This section looks for the biaxial strain in the (0001) plane at which the volume per atom of Al4In2SbN5 (P3m1) comes to 15.04 Å³ (to within 0.05 Å³). The calculations use rev-vdW-DF2 in Quantum ESPRESSO. Runs are possible at -2, -1, 0, +1 and +2 % and at no other settings.

The search starts at 0 %. The result there is 14.59 Å³.

As things stand the result is too low. We know that stretching a crystal usually gives it more volume, and this points towards +2 %. That setting gives 15.06 Å³.

Since this is close enough to 15.04 Å³, the search ends at this point.